A target density among crystals that contain niobium

We searched 12 crystals that contain niobium for one with a density of 5.3 g/cm³, within 0.3 g/cm³, computing the density of each candidate in turn with r2SCAN in the unnamed code. The mean atomic mass, already known for every candidate, is listed below.

| candidate | mean atomic mass (u) |
|---|---|
| TaNb3O10 (Cm) | 44 |
| SrSc2NbO6 (R32) | 37 |
| Nb3C2 (P4/mbm) | 61 |
| TiNbSi2 (Immm) | 49 |
| NbVS4 (Pmma) | 45 |
| MgNbPt2 (P4/mmm) | 127 |
| NbBiO4 (Cmc2_1) | 61 |
| TaNbAg2 (P4/mmm) | 122 |
| HfTiNb2Si8 (Cm) | 53 |
| NbC (zinc blende) | 52 |
| Ti2TaNbRu4 (Pmmm) | 97 |
| TiNbSiGe (Cm) | 60 |

Among crystals that contain niobium, a higher mean atomic mass has mostly gone with a higher density in earlier results, and this guides which candidate to try.

1. We started with HfTiNb2Si8, which gives 5.8 g/cm³.
2. Too high, so a lower mean atomic mass was needed next. TiNbSi2, with a mean atomic mass of 49 u, yields 5.4 g/cm³.

This is within the tolerance, so the crystal sought has been found after two runs.